**Finding the share of Hg replaced by Zn at which HgS (zinc blende) reaches a target density**

Calculations with PBEsol in GPAW are used to find the share of Hg replaced by Zn at which the density of HgS (zinc blende) equals 7.0 g/cm³ within 0.2 g/cm³. The choice is limited to 0, 25, 50, 75 and 100 %, since calculations are possible at these settings and at no others.

The first run, at 75 %, gives 5.3 g/cm³.
The value is too low. One run gives no direction, so the next run is at 25 %, giving 6.9 g/cm³.
This is within the tolerance. The search is complete after two runs.